I want to find the biaxial strain in the (010) plane at which In8TeSeS6 (Cm) has a density of 4.933 g/cm³, within 0.009 g/cm³. For this I use PBE in the unnamed code. Runs are possible at -1.5, -1, -0.5 and 0 %, and at no other settings.

My first calculation is at 0 %. It gives 4.915 g/cm³.

The value so far is too low. Since stretching a crystal usually lowers its density, I move to -1 %, which gives 5.000 g/cm³.

With the target somewhere between the results at -1 % and 0 %, I choose -0.5 % next. There I get 4.958 g/cm³.

I end the search without a match. Settings -0.5 % and 0 % bracket 4.933 g/cm³, yet both miss it by more than the tolerance. I report 0 %, the closer one, with 4.915 g/cm³, and note that linear interpolation puts the target near -0.21 %.